**Finding the pressure that gives NaAgHgO2 (I4mm) a chosen density**

This section looks for the pressure at which NaAgHgO2 (I4mm) has a density of 8.1 g/cm³. A deviation of 0.1 g/cm³ is allowed. The calculations use PBEsol in Quantum ESPRESSO 7.5. We were limited to runs at 0, 2.5, 5 and 7.5 GPa.

The search begins at 7.5 GPa. Here the result is 8.6 g/cm³.

So far the result is too high. Since pressure raises the density, the next setting should be 2.5 GPa. The run with 2.5 GPa gives 8.2 g/cm³. The result matches 8.1 g/cm³ within the tolerance. So the search stops after two runs.